## Crystals of three elements: selection by density

Objective: a density of 4.605 g/cm³ ± 0.200 g/cm³ among 8 crystals of three elements. Method: PBEsol in VASP 6.6.1, one candidate per run. For guidance, the mean atomic mass of each candidate is known and tabulated here.

```json
[
  {"candidate": "RbTlH2", "structure": "P4/mmm", "mean atomic mass (u)": 73.0},
  {"candidate": "WMoSi4", "structure": "P4/mmm", "mean atomic mass (u)": 65.4},
  {"candidate": "Pb6SeS5", "structure": "C2/m", "mean atomic mass (u)": 123.5},
  {"candidate": "AlPO4", "structure": "P3_221", "mean atomic mass (u)": 20.3},
  {"candidate": "GaInN2", "structure": "P3m1", "mean atomic mass (u)": 53.1},
  {"candidate": "CaCuH3", "structure": "cubic perovskite", "mean atomic mass (u)": 21.3},
  {"candidate": "Cd8Te7S", "structure": "Pmmm", "mean atomic mass (u)": 114.0},
  {"candidate": "RuSnAs2", "structure": "R3m", "mean atomic mass (u)": 92.4}
]
```

For crystals of three elements, earlier results link a higher mean atomic mass to a mostly higher density. The next candidate is chosen on that basis.

Starting with WMoSi4, the calculated density is 8.141 g/cm³. The value exceeds the target. Next is AlPO4, which has a lower mean atomic mass (20.3 u). Result: 2.557 g/cm³. Too low. Moving to a higher mean atomic mass, GaInN2 (53.1 u) is calculated and yields 6.587 g/cm³. Since the result is above target, CaCuH3 is chosen for its lower mean atomic mass of 21.3 u. It gives 3.901 g/cm³. Status after four runs: no crystal found. The results and the search rule place the mean atomic mass of the wanted crystal between 21.3 u and 53.1 u, and no remaining candidate has a mean atomic mass there. Closest so far: CaCuH3, with 3.901 g/cm³.